## Share of As replaced by P as a means of fixing the density of AlGa3SbAs3 (Cm)

Target: a density of 4.230 g/cm³ ± 0.030 g/cm³ for AlGa3SbAs3 (Cm). Parameter varied: share of As replaced by P. Method: PBE, SIESTA. The protocol allows calculations at 0, 33.3, 66.7, 83.3 and 100 % and at no intermediate or further settings.

An initial run at 83.3 % returns 4.120 g/cm³. The value falls short of the target, and one run does not show which way to go, so 66.7 % is tried next. It gives 4.244 g/cm³.

The value is within the tolerance, which ends the search after two runs. By interpolation between the runs, the setting for exactly 4.230 g/cm³ is about 68.6 %.